Looking for the biaxial strain in the (100) plane that gives HfTi3N4 (C2/m) a volume per atom of 9.528 Å³ (within 0.020 Å³). Using PET-OMAD-S in UPET. Settings are limited to -3, -2, -1 and 0 %. Other values cannot be run.

At −2 % the value is 9.643 Å³. Value too high at this point. Stretching a crystal usually gives it more volume, so we try −3 % next. The run gives 9.542 Å³. Close enough to 9.528 Å³. Search done after two runs.